Which of the crystals with the rock-salt structure has the wanted Debye temperature

Which of 11 crystals with the rock-salt structure has a Debye temperature of 231.61 K, to within 10.00 K? The Debye temperature is calculated with PBEsol in GPAW, one candidate at a time. The table lists the volume per atom for each candidate, taken from earlier calculations.

```
candidate	volume per atom (Å³)
CaS	22.436
ZnO	9.705
PbO	17.342
AgCl	20.180
AgI	26.980
SnTe	30.919
SnP	20.907
ZrGe	19.784
InN	12.494
MgS	17.372
AgBr	22.941
```

Earlier results for crystals with the rock-salt structure show that those with a larger volume per atom mostly have a lower Debye temperature. This guides the choice here, though the rule is drawn from crystals with the rock-salt structure only. For InN, the first candidate, the Debye temperature is 501.12 K. That is too high, so next comes a crystal with a larger volume per atom: CaS, at 22.436 Å³. It gives 462.80 K. Above the target, so the search moves to a larger volume per atom. SnTe, with 30.919 Å³, gives 228.40 K. That result meets the target of 231.61 K, and the search stops after three runs.